Finding the biaxial strain in the (001) plane that gives Na3ClO (Pm-3m) the mean nearest-neighbour distance we want

Here we're looking for the biaxial strain in the (001) plane that gives Na3ClO (Pm-3m) a mean nearest-neighbour distance of 2.4326 Å, within 0.0006 Å. The calculations are done with PBEsol in CP2K. The runs are limited to 0, +0.5, +1 and +1.5 %, with nothing in between.

Our first run is at +1.5 %, and it comes out at 2.4443 Å. We know that stretching a crystal usually moves its atoms apart. With the current value too high, the sensible next step is +1 %, and that gives 2.4404 Å. From a straight line through the last two runs, the target should be around 0.00 %. We run at 0 %, the nearest available setting, and get 2.4326 Å. So we're within the tolerance, and that ends the search.

The table below lists every run described so far, in the order it was made.

\begin{tabular}{lr}
\hline
strain (\%) & mean nearest-neighbour distance (Å) \\
\hline
1.5 & 2.4443 \\
1 & 2.4404 \\
0 & 2.4326 \\
\hline
\end{tabular}